# Biaxial strain in the (100) plane required for a target density in Al8Co3Ir5 (Amm2)

To find at which biaxial strain in the (100) plane the density of Al8Co3Ir5 (Amm2) comes to 11.059 g/cm³, within 0.020 g/cm³, we ran calculations with LDA in VASP. Runs are possible at -1, 0, +1 and +2 % and at no other setting.

We start at 0 %, which gives 11.315 g/cm³. With the result too high, the choice of the next setting follows from the fact that stretching a crystal usually lowers its density. Running +1 % gives 11.191 g/cm³. From the last two runs, a linear estimate places the target near +2.1 %. The run at +2 %, the nearest available setting, gives 11.057 g/cm³. The value falls within the tolerance of the target, which completes the search in three runs.

The table below lists every run described above, in the order in which they were carried out.

| strain (%) | density (g/cm³) |
|---|---|
| 0 | 11.315 |
| 1 | 11.191 |
| 2 | 11.057 |